Calculations with PET-OMat-S in UPET were used to find the biaxial strain in the (010) plane that brought the in-plane stress of NdGa (Cmcm) to 0.7 GPa, within 0.2 GPa. Settings available for the runs: -2, -1, +1 and +2 %. Nothing in between could be run.

First run at −2 %: −1.8 GPa.

Result too low. Because more stretching needs more tensile stress, the search moved to −1 %, which returned −0.8 GPa.

Fitting a straight line to the last two runs gave about +0.5 %. The closest setting on hand, +1 %, was run next and gave 0.7 GPa.

This result was close enough to the target of 0.7 GPa, within the tolerance, and the search was finished.